This section determines, by PBE calculations in GPAW 26.7.0, the biaxial strain in the (0001) plane that brings the minimum direct gap of LuAlO3 (R3m) to 3.76 eV within 0.01 eV. Runs can be performed at -3, -2, -1 and 0 %, and at no other setting.

A first calculation at −3 % returns 3.82 eV. An extreme setting was used first and gave a value above the target. The search is thus confined to the settings on the opposite side, of which −1 % is taken next. It yields 3.70 eV. A straight line through the two most recent runs puts the target at roughly −2.0 %. The next run uses −2 %, the closest possible setting, and yields 3.76 eV. The tolerance is met, and no further runs are needed. The search took three runs.